# Searching yttrium-doped crystals for a chosen change in volume per atom

The task is to find which of 11 yttrium-doped crystals has a change in volume per atom of 1.598 %, within 0.100 %. We shall calculate the change in volume per atom with PBE in VASP, taking one candidate after another.

Here is the distance to the site's neighbours of each candidate, as found in earlier calculations.

| candidate | crystal structure | defect | mean distance to neighbours (Å) |
|---|---|---|---|
| HfNb3C4 | R-3m | Y-doped, cell of 32 atoms | 2.3771 |
| Li6Hf2O7 | C2/c | Y-doped, cell of 30 atoms | 2.2460 |
| SrIn2 | P6_3/mmc | Y-doped, cell of 24 atoms | 3.5957 |
| ScSbO4 | Cmmm | Y-doped, cell of 24 atoms | 2.2217 |
| MgZn3Cd2O6 | R3 | Y-doped, cell of 24 atoms | 2.1769 |
| Al3InN4 | Pm-3m | Y-doped, cell of 32 atoms | 2.1892 |
| ScHf3 | P6_3/mmc | Y-doped, cell of 24 atoms | 3.2262 |
| HfIr3 | Cu3Au type | Y-doped, cell of 32 atoms | 2.8576 |
| HfO2 | P4_2/nmc | Y-doped, +0.75% biaxial strain in the (001) plane, cell of 24 atoms | 2.2814 |
| SrCa3Mg8 | P3m1 | Y-doped, cell of 36 atoms | 3.6784 |
| Hf3GeO8 | P-43m | Y-doped, cell of 24 atoms | 2.3526 |

For yttrium-doped crystals, earlier results suggest that the change in volume per atom is mostly smaller where the distance to the site's neighbours is larger. This is our guide in choosing the next candidate.

1. Our first calculation is for Y-doped SrCa3Mg8, and it gives -0.809 %.
2. Since the value is too low, we look for a smaller distance to the site's neighbours. Y-doped HfIr3 has 2.8576 Å, and its result is 0.825 %.
3. The last two results define a straight line that reaches the target at a distance to the site's neighbours of about 2.4693 Å. Y-doped HfNb3C4, with 2.3771 Å, is the closest of the remaining crystals, and it gives 1.318 %.
4. The result is below the target, so the next candidate should have a smaller distance to the site's neighbours. We choose Y-doped HfO2, with 2.2814 Å, and get 0.630 %.
5. For Y-doped HfO2, the result moved away from the target, not towards it. The distance to the site's neighbours clearly does not tell the whole story, so the search goes on. We are below the target, so we go to Y-doped Al3InN4, whose distance to the site's neighbours is smaller at 2.1892 Å. This gives 1.641 %.

The result is near enough to 1.598 %, and this crystal is the one we wanted.